## Tuning the volume per atom of GaN (wurtzite) through the share of Ga replaced by Al

For GaN (wurtzite), we look for the share of Ga replaced by Al that brings the volume per atom to 11.012 Å³, allowing a deviation of 0.060 Å³, and we do so by running PBE calculations in VASP. The calculations, however, can be carried out only at 0, 12.5, 62.5, 75 and 100 %, so any answer has to come from among these settings.

Starting at 12.5 %, we obtain 11.620 Å³. Since the result is too high and one point does not reveal the direction, we try 75 % next and obtain 10.911 Å³.

A straight line through the last two runs reaches the target at about 66 %. The nearest available setting is 62.5 %, which gives 11.051 Å³. That falls within the tolerance, so no further runs are needed, and the search is complete after three runs.